## Searching crystals that contain bromine for a set band gap

Among 11 crystals that contain bromine, the aim was a band gap of 1.9 eV to within 0.1 eV. Each candidate was calculated in turn with rev-vdW-DF2 in CP2K 2026.2. Before these calculations, the crystal structures were relaxed with PBE+D3(BJ).

For guidance, the mean atomic mass was already available for every candidate, as listed.

| candidate | mean atomic mass (u) |
|---|---|
| In2PBr (R3m) | 85 |
| CuTeBr (Fddd) | 90 |
| WBiBr (P-6m2) | 158 |
| WAsBr (P-6m2) | 113 |
| Sc2PBrCl2 (P2/m) | 45 |
| TaPtAs2Br2 (Pm) | 114 |
| NbPBr (P-6m2) | 68 |
| ScVAs2Br2 (Pm) | 68 |
| Ru2I3Br3 (Amm2) | 103 |
| Al2PBrCl2 (P2/m) | 39 |
| Lu2PBrCl2 (P2/m) | 89 |

The choice was guided by earlier results for crystals that contain bromine: a higher mean atomic mass mostly went with a smaller band gap.

We started with TaPtAs2Br2, which gave 0.0 eV.

Too low: the next choice was Sc2PBrCl2, whose mean atomic mass was lower at 45 u. The result was 1.2 eV.

This was too low, so the next candidate had a lower mean atomic mass: Al2PBrCl2, at 39 u. It gave 1.9 eV.

This was the crystal being looked for, and the search ended there.